Search among crystals of space group Pm that contain arsenic for a given band gap

Among 15 crystals of space group Pm that contain arsenic, one with a band gap of 0.80 eV (within 0.03 eV) is sought. Candidates are calculated one after the other with r2SCAN+D3(BJ) in VASP. Values of mean atomic mass are known in advance for all candidates and are shown below.

| candidate | mean atomic mass (u) |
|---|---|
| Al4Ga2Sb3As3 | 69.79 |
| As3PSe6 | 72.96 |
| Sc2SbAsTe2Se4 | 85.77 |
| WAsI | 128.55 |
| W2As2IBr | 120.72 |
| W4As4IBr3 | 116.81 |
| Ga2In2AsN3 | 60.75 |
| SbAs3Te4Se2 | 101.49 |
| W4As4I3Br | 124.64 |
| Sb5As3Se12 | 89.06 |
| Ga2In2AsP3 | 67.12 |
| WAsBr | 112.89 |
| Al4Ga2Sb3As2P | 66.12 |
| As3PS6 | 44.81 |
| Ga2In2Sb3As | 101.16 |

Earlier results for crystals of space group Pm that contain arsenic indicate that those with a higher mean atomic mass mostly have a smaller band gap, and the choice was guided by this.

The search begins with Al4Ga2Sb3As2P. Its band gap comes out as 0.67 eV.

This is too low, so a crystal with a lower mean atomic mass is taken next: Ga2In2AsN3, with a mean atomic mass of 60.75 u. It gives 0.00 eV.

With Ga2In2AsN3, the value moved away from the target, which the rule of thumb did not predict. Mean atomic mass therefore does not account for everything, and more candidates are tried. As the result is below the target, As3PS6 was chosen next for its lower mean atomic mass (44.81 u). This gives 0.78 eV.

This is therefore the crystal that was being looked for, with the target of 0.80 eV met within tolerance.